The aim is to set the biaxial strain in the (111) plane so that RbAlO2 (Fd-3m) reaches a density of 3.60 g/cm³, to within 0.01 g/cm³. Calculations with PBEsol in VASP are used for this. We can only run the calculations at -1.6, -0.8, 0, +0.8 and +1.6 %.

Run one, at 0 %, returns 3.69 g/cm³. The current value is too high. It is known that stretching a crystal usually lowers its density. This points towards +0.8 %, which gives 3.64 g/cm³. On a straight line through the last two results, the target lies at about +1.44 %. At +1.6 %, the nearest available setting, we get 3.60 g/cm³. The target is met, so the search finishes.